# A screen of crystals that contain aluminium by elastic constant C12

The goal was to find, among 13 crystals that contain aluminium, a crystal with an elastic constant C12 of 39.72 GPa, give or take 5.00 GPa. Candidates were calculated one by one with PW91 in SIESTA. Previous calculations supplied the starting point, namely the volume per atom of each candidate, listed here.

\begin{tabular}{lr}
\hline
candidate & volume per atom (Å³) \\
\hline
LuZnAlPd (F-43m) & 17.4 \\
Al3P2N (I-4m2) & 17.1 \\
GaAlSb2 (P3m1) & 30.3 \\
LiZnAlF6 (P312) & 10.5 \\
AlIn2SbAs2 (I-4m2) & 29.7 \\
LuAlIn2 (P4/mmm) & 22.5 \\
AlInO3 (R3m) & 11.4 \\
Sc2AlN3 (P-3m1) & 10.5 \\
Al3As2N (I-4m2) & 18.5 \\
ScAlO3 (R3c) & 10.0 \\
GaAlN2 (P3m1) & 11.3 \\
AlIn2SbP2 (I-4m2) & 27.5 \\
AlIr (CsCl type) & 13.8 \\
\hline
\end{tabular}

The choice of candidates drew on a pattern seen earlier in crystals that contain aluminium: where the volume per atom was larger, the elastic constant C12 was mostly lower.

The calculation for LiZnAlF6, the first candidate, gave 56.21 GPa. That was too high, so the next candidate had a larger volume per atom: AlIr, with 13.8 Å³. It gave 197.01 GPa. Contrary to the rule of thumb, AlIr took the value further from the target. The volume per atom alone did not decide the outcome, and the search continued. With the result too high, the next pick was GaAlSb2, whose volume per atom was larger at 30.3 Å³. It gave 29.74 GPa. A straight line through the last two results put the target at a volume per atom of about 29.3 Å³. Of the remaining candidates, AlIn2SbAs2 came nearest, with 29.7 Å³, and it gave 23.15 GPa. With AlIn2SbAs2, the result drifted away from the target, showing that the volume per atom was not the whole story. The search carried on. With the result too low, the next pick was AlIn2SbP2, whose volume per atom was smaller at 27.5 Å³. It gave 24.69 GPa. Since the value was below the target, LuAlIn2 was tried next, with a smaller volume per atom of 22.5 Å³. The result was 38.44 GPa. LuAlIn2 met the target with 38.44 GPa, after six runs.